Adjustment of biaxial strain in the (001) plane to obtain a prescribed mean nearest-neighbour distance for Ga2CdSe4 (I-4)

The target is a mean nearest-neighbour distance of 2.448 Å for Ga2CdSe4 (I-4), with an accepted deviation of 0.001 Å. The required biaxial strain in the (001) plane is found from a series of PBEsol calculations in VASP 6.6.1. No setting other than -3, -2, -1 and 0 % can be used in a run.

A first calculation at -1 % yields 2.451 Å. So far the result is too high. It is known that stretching a crystal usually moves its atoms apart. The search is therefore moved to -3 %, and 2.445 Å is obtained.

A straight line through the last two runs reaches the target at about -2.0 %. The nearest available setting, -2 %, is used next and gives 2.448 Å. The search therefore ends, the target of 2.448 Å having been reached within the tolerance after three runs.